### Finding the biaxial strain in the (0001) plane that gives ScInN2 (R-3m) the wanted band gap

We want to find the biaxial strain in the (0001) plane at which ScInN2 (R-3m) has a band gap of 1.680 eV, within 0.010 eV. The runs are done with PBE in FLEUR. The structures used here were not relaxed with the same method: they had been relaxed with PBEsol beforehand. Keep in mind that calculations are available only at -2.4, -1.6, -0.8 and 0 %, so the answer has to be one of these settings.

The calculation at -0.8 % comes out at 1.832 eV. Too high. To learn which direction helps, we make a second run at -2.4 % and obtain 1.676 eV.

That is close enough to the target of 1.680 eV, and the search ends after two runs. An interpolation between the calculated points puts the exact value of 1.680 eV at roughly -2.359 %.